## Solution: choosing the biaxial strain in the (010) plane that gives TiSiO4 (Cmmm) its wanted maximum zone-centre phonon frequency without LO shift

Question: which biaxial strain in the (010) plane gives TiSiO4 (Cmmm) a maximum zone-centre phonon frequency without LO shift of 851.0 cm⁻¹, within 1.0 cm⁻¹? It is answered by runs with PET-MAD-S 1.6 in UPET 0.3.1. Only the following settings are available: 0, +0.5, +1 and +1.5 %.

To begin, +1.5 % is tried, giving 844.5 cm⁻¹.
Result of the first run: too low, at an extreme setting. That leaves the settings on one side only. Next: +1 %, which gives 850.9 cm⁻¹.
That result is close enough to the target of 851.0 cm⁻¹, and the search stops after two runs.